**Finding a crystal with a chosen change in volume per atom among niobium-doped crystals that contain hafnium**

Which of 11 niobium-doped crystals that contain hafnium has a change in volume per atom of -0.62 %, within 0.06 %? We calculate the change in volume per atom with PBEsol in VASP 6.6.1, one candidate after another. Previous calculations already determine the distance to the site's neighbours for every candidate, which the table summarises.

```
candidate  crystal structure                      defect  mean distance to neighbours (Å)
HfTaC2                  R-3m  Nb-doped, cell of 28 atoms                           2.2421
Zr3Hf2Al                 R32  Nb-doped, cell of 24 atoms                           3.0836
Hf2Mo2C3                 R3m  Nb-doped, cell of 28 atoms                           2.1629
HfAu2                 I4/mmm  Nb-doped, cell of 27 atoms                           2.8854
HfTiO4                I4_1md  Nb-doped, cell of 36 atoms                           1.9953
HfWO4                 P4/mmm  Nb-doped, cell of 24 atoms                           2.1589
ScHf5                  P-62m  Nb-doped, cell of 36 atoms                           3.1030
HfTiN2                P4/mmm  Nb-doped, cell of 32 atoms                           2.1946
HfTiSi2                 R-3m  Nb-doped, cell of 32 atoms                           2.5565
Hf2SiGeO8                I-4  Nb-doped, cell of 24 atoms                           2.1652
Hf2TiCN2               P-3m1  Nb-doped, cell of 24 atoms                           2.2346
```

Earlier results for niobium-doped crystals that contain hafnium show that those with a larger distance to the site's neighbours mostly have a smaller change in volume per atom. This guides the choice of candidates.

The first candidate is Nb-doped HfTiN2, and its change in volume per atom comes out as -0.54 %. The result is too high. A larger distance to the site's neighbours points to Nb-doped HfTaC2, with 2.2421 Å, and the calculation gives 0.05 %. For Nb-doped HfTaC2, the result departs from the target despite the rule of thumb. The distance to the site's neighbours alone does not determine the outcome. We continue with Nb-doped HfTiSi2, whose distance to the site's neighbours is larger at 2.5565 Å, because the last result is too high. This yields 0.50 %. With Nb-doped HfTiSi2, the search moves away from the target instead of toward it, so the distance to the site's neighbours is not the only factor. To bring the result down, we take a crystal with a larger distance to the site's neighbours, namely Nb-doped ScHf5 at 3.1030 Å. Its result is -0.63 %. The result matches the target within the tolerance, which identifies this crystal as the one sought.